Finding the pressure that gives SiC (wurtzite) a chosen elastic constant C33

Our task is to find the pressure at which SiC (wurtzite) has an elastic constant C33 of 559 GPa, within 2 GPa. Calculations with PBEsol, run in Quantum ESPRESSO 7.5, will answer it. The choice is restricted to 0, 2, 4 and 6 GPa, since these are the only settings at which a run can be made.

Starting at 0 GPa, we find 546 GPa.

An extreme setting was used first, and it produced a value below what we want. The search can only go one way from there. The next run, with 2 GPa, gives 558 GPa. That is close enough to the target of 559 GPa, so we stop.